### Screening crystals of 5 elements for a target minimum direct gap

Calculations with PBEsol in SIESTA were run on one candidate at a time to find which of 10 crystals of 5 elements had a minimum direct gap of 2.875 eV, within 0.090 eV. The table below gives the known mean atomic mass of each candidate.

| candidate | structure | mean atomic mass (u) |
|---|---|---|
| Cs4H4Se3SO16 | P1 | 37.9 |
| ZnAl3GaCdO8 | R3m | 32.6 |
| Na6Se2ClO8F | Fm-3m | 26.6 |
| SrZrTiPbO6 | P4mm | 53.0 |
| Ba4Zr2SnPbO12 | I4/mmm | 62.5 |
| CsCaHfNbO6 | F-43m | 54.0 |
| Li4Hg2SiGeO8 | Pm | 41.1 |
| LaLuTaNbO8 | P2 | 59.6 |
| ZrHfSiSnO8 | Pmmm | 45.4 |
| YBiSbBrO4 | I4/mmm | 70.4 |

The choice was guided by earlier results for crystals of 5 elements: in most of them, a higher mean atomic mass came with a smaller minimum direct gap.

1. The first calculation, for SrZrTiPbO6, gave 2.289 eV.
2. The result was below the target, so the next candidate had a lower mean atomic mass. This was ZrHfSiSnO8 (45.4 u), which gave 1.466 eV.
3. The result for ZrHfSiSnO8 moved away from the target, against the rule of thumb, so mean atomic mass was not all that counted. The search continued. Being too low, the value called for a crystal with a lower mean atomic mass. Na6Se2ClO8F, at 26.6 u, was chosen and gave 3.370 eV.
4. The last two results, joined by a straight line, suggested a mean atomic mass of about 31.5 u. The next run was therefore for ZnAl3GaCdO8, at 32.6 u, and gave 2.892 eV.

This crystal met the tolerance, and the search ended with it. In total, four runs were made.